At which strain along [100] under uniaxial stress does the band gap of Ga4Sb2AsP (Pm) come to 0.637 eV, within 0.010 eV? We answer this with calculations using HSEsol in VASP. We first relax all structures with PBE and then run the calculations on them. The setup permits runs at -1.2, 0, +1.2 and +2.4 %. No intermediate or further settings enter the calculation.

Starting at +2.4 %, we find 0.370 eV.

With the first setting at the edge of the range and its value too low, the search has only one direction to go. It proceeds to +1.2 %, which gives 0.468 eV.

A linear estimate from the last two runs places the target near −0.9 %. We run at −1.2 %, the closest setting available, and obtain 0.637 eV.

This is close enough to the target of 0.637 eV, and the protocol ends after three runs.